The target is a band gap of 3.45 eV for MnCO3 (R-3c), within 0.01 eV, and the setting to find is the biaxial strain in the (10-10) plane. The runs used LDA+U in SIESTA. These values rest on structures relaxed with r2SCAN. The available settings for runs are -1.5, -1, -0.5 and 0 %, and no others.

At -1.5 %, the first run gives 3.40 eV. With the first run at the limit of the range giving a value that was too low, every remaining setting lies on one side of it. Next in line was -1 %, which gave 3.43 eV. A linear estimate through the last two runs gives about -0.67 %. -0.5 % is the nearest setting there, with 3.46 eV. This lies within the tolerance of the target, which ends the search.